### The strain along [0001] under uniaxial stress that brings Co3IrSi4 (R3) to the wanted mean nearest-neighbour distance

For Co3IrSi4 (R3), I look for the strain along [0001] under uniaxial stress at which the mean nearest-neighbour distance comes to 2.4085 Å, within 0.0006 Å, using GFN1-xTB in tblite. I can run the calculations at -1, 0, +1 and +2 % and at no other settings.

My first run is at 0 %. It gives 2.4000 Å. At this point the result is too low, and stretching a crystal usually moves its atoms apart. That points to +2 %, and the run there gives 2.4086 Å. That is within the tolerance, and the search stops here. Interpolating between the runs, exactly 2.4085 Å would come at about +1.98 %.